The band gap of 9 crystals of space group Fm-3m that contain chlorine is calculated one candidate at a time, with PBE in GPAW, until one comes within 0.2 eV of 4.3 eV. Structural relaxation preceded these calculations and was performed with PBEsol.

For each candidate, the mean atomic mass is known in advance. The values are:

| candidate | mean atomic mass (u) |
|---|---|
| Cs2HfCl6 | 73 |
| K2TaCl6 | 52 |
| K2TiCl6 | 38 |
| Na2TiCl6 | 34 |
| Li3WCl6 | 42 |
| Cs2YAgCl6 | 68 |
| K2TeCl6 | 46 |
| Cs2TiCl6 | 58 |
| Rb2TiCl6 | 48 |

For crystals of space group Fm-3m that contain chlorine, a higher mean atomic mass has in earlier results usually been accompanied by a larger band gap. The next candidate was selected accordingly. The first calculation, for Cs2YAgCl6, yields a band gap of 3.9 eV. To raise the result, a candidate with a higher mean atomic mass is selected: Cs2HfCl6 (73 u), giving 4.2 eV. Its value lies within the tolerance, and it is thus the crystal sought.